The biaxial strain in the (0001) plane at which Lu2O3 (P-3m1) reaches a set maximum zone-centre phonon frequency without LO shift

This section looks for the biaxial strain in the (0001) plane that gives Lu2O3 (P-3m1) a maximum zone-centre phonon frequency without LO shift of 547.16 cm⁻¹, within 2.00 cm⁻¹. All runs use PET-OMat-S in UPET. Calculations are available only at -1.5, -0.75, 0, +0.75 and +1.5 %.

The first run is at 0 %. It gives 525.72 cm⁻¹.

This is below the target. A second point is needed to see the trend. At +0.75 % the value is 515.43 cm⁻¹.

A linear estimate from the last two runs puts the target near -1.56 %. The closest setting that can be used is -1.5 %. The run there gives 546.67 cm⁻¹.

The tolerance is met. The search took three runs in total.